# Finding the biaxial strain in the (0001) plane that gives TaNbCN (P3m1) a target mean nearest-neighbour distance

The question here is which biaxial strain in the (0001) plane brings the mean nearest-neighbour distance of TaNbCN (P3m1) to 2.2316 Å within 0.0020 Å, and we address it with PET-MAD-S 1.6 in UPET. Runs were possible at -2.4, -1.2, 0, +1.2 and +2.4 % and at no other settings, which limits the question to these points.

The first run, at 0 %, gives 2.2109 Å.

The value so far was too low. Because stretching a crystal usually moves its atoms apart, the next run used +1.2 %, which gave 2.2213 Å.

The straight line through the two latest points crosses the target at about +2.4 %, and the nearest available setting, +2.4 %, yields 2.2321 Å.

The value is therefore acceptable, and the search concludes after three runs in total.